## Screening of crystals that contain tin for a chosen maximum zone-centre phonon frequency without LO shift

Which of 11 crystals that contain tin reaches a maximum zone-centre phonon frequency without LO shift of 235.17 cm⁻¹? A deviation of up to 20.00 cm⁻¹ is accepted. The candidates are calculated one after the other, using PBE in VASP.

The mean nearest-neighbour distance of each candidate is known from earlier calculations. The values are listed below.

| candidate | structure | mean nearest-neighbour distance (Å) |
|---|---|---|
| CdSnF4 | R-3m | 2.3994 |
| Si5SnC6 | P31m | 1.9150 |
| SnP | I4mm | 2.6367 |
| SnC | wurtzite | 2.1987 |
| ZnSnN2 | R3m | 2.0647 |
| CuAg2Sn | Pmmn | 2.8920 |
| FeSn2 | P4/mmm | 2.7523 |
| GeSnO4 | P-42_1m | 1.9464 |
| MgSnO2 | P3m1 | 2.0764 |
| SnS2 | I-42d | 2.4324 |
| Cs2SnPbI6 | P4/mmm | 3.4239 |

Earlier results cover crystals that contain tin. Within this group, the maximum zone-centre phonon frequency without LO shift is mostly lower when the mean nearest-neighbour distance is larger. This trend guides the next choice.

The search starts with ZnSnN2. The calculated maximum zone-centre phonon frequency without LO shift is 601.95 cm⁻¹. Too high. The next pick is FeSn2, whose mean nearest-neighbour distance is larger, at 2.7523 Å. It gives 180.12 cm⁻¹. By a straight line through the last two points, the target needs a mean nearest-neighbour distance of about 2.6626 Å. Of the remaining crystals, SnP is closest with 2.6367 Å. It yields 229.78 cm⁻¹. This crystal matches the target of 235.17 cm⁻¹. The search is complete after three runs.